## A computational search of films that contain cadmium for a specified electron affinity

Which of 17 films that contain cadmium has an electron affinity of 3.689 eV, within 0.050 eV? We calculate the electron affinity one candidate at a time with LDA in SIESTA. All structures had been relaxed with r2SCAN prior to these calculations. The candidates and their band gap, as obtained in earlier calculations, are:

```
candidate,crystal structure,film,band gap (eV)
ZnCdSeS(010),Pmc2_1,7.0 Å,1.9
CdSb(010),Pbca,8.3 Å,0.6
MgCd4Te4S(010),Cm,9.1 Å,1.7
BaCd2As2(10-11),P-3m1,10.4 Å,0.4
CaCd2C3N6(010),C2/m,16.0 Å,2.5
Mg2Zn2CdTe5(010),Imm2,6.7 Å,1.9
CdHgSeS(11-20),P3m1,6.4 Å,1.7
ZnCdTe2(11-20),P3m1,13.3 Å,1.5
Cd2Pb3Se5(010),C2/m,6.0 Å,1.1
ZnCdO2(010),Cm,5.1 Å,1.1
Cd5HgS6(010),Cm,6.3 Å,1.6
MgZn2Cd3O6(10-10),P31m,10.1 Å,1.0
MgZnCd3Te5(11-20),R3m,6.8 Å,1.8
Zn2CdHg3Se3S3(10-10),P31m,6.2 Å,1.9
Cd5Se2S3(100),I-4m2,8.4 Å,1.5
CdHg2Te3(11-20),P3m1,6.9 Å,1.1
ZnCd4Te4Se(11-20),R3m,4.5 Å,2.1
```

The choice of the next candidate follows a trend seen in earlier results for films that contain cadmium: a larger band gap mostly accompanies a smaller electron affinity.

For MgCd4Te4S(010), the first candidate, the electron affinity comes out as 4.039 eV. To lower the result, the search moves to a larger band gap with ZnCd4Te4Se(11-20) (2.1 eV), which gives 3.572 eV. Since the value lies below the target, we choose Mg2Zn2CdTe5(010), a crystal with a smaller band gap (1.9 eV). It returns 3.640 eV. No further candidates need to be examined, since this crystal meets the tolerance.